## Screening of films that contain arsenic by ionisation energy

The aim is to find, among 12 films that contain arsenic, one with an ionisation energy of 5.263 eV within 0.050 eV. Candidates are calculated one after the other with PBEsol in GPAW 26.7.0. The mean nearest-neighbour distance of each candidate, known from earlier calculations, is listed below.

```
candidate	crystal structure	film	mean nearest-neighbour distance (Å)
BeGeAs2(11-20)	R3m	7.6 Å	2.271
Al4GaAs5(010)	Imm2	10.1 Å	2.446
Ga2InAs3(11-20)	P3m1	6.2 Å	2.485
GaAlAs2(11-20)	R3m	10.1 Å	2.448
CaYAsS(110)	P4/mmm	8.5 Å	2.811
GaAgAsBr(010)	Cc	4.2 Å	2.440
Ga4SbAs3(010)	Cm	6.1 Å	2.472
AlGa2SbAs2(100)	Pmn2_1	8.2 Å	2.480
Al3AsP2(11-20)	P3m1	5.9 Å	2.363
AlGa2As3(010)	Cm	18.1 Å	2.453
InBAs2(11-20)	R3m	3.8 Å	2.149
KSnAs(10-10)	P6_3mc	3.6 Å	2.782
```

For films that contain arsenic, earlier results indicate that the ionisation energy is mostly lower where the mean nearest-neighbour distance is larger. The choice of candidates follows this.

For the first candidate, Al3AsP2(11-20), the ionisation energy comes out as 5.499 eV.

Above the target, the search moves to a larger mean nearest-neighbour distance and takes AlGa2As3(010) (2.453 Å). This gives 5.046 eV.

A straight line through the last two results puts the target at a mean nearest-neighbour distance of about 2.410 Å. Of the remaining candidates, GaAgAsBr(010) comes nearest (2.440 Å) and gives 5.687 eV.

This is too high, so a crystal with a larger mean nearest-neighbour distance is next: GaAlAs2(11-20), with a mean nearest-neighbour distance of 2.448 Å. It gives 5.164 eV.

This lies below the target. With its smaller mean nearest-neighbour distance of 2.446 Å, Al4GaAs5(010) is calculated next and gives 5.237 eV.

With a result inside the tolerance, this is the crystal sought, found after five runs.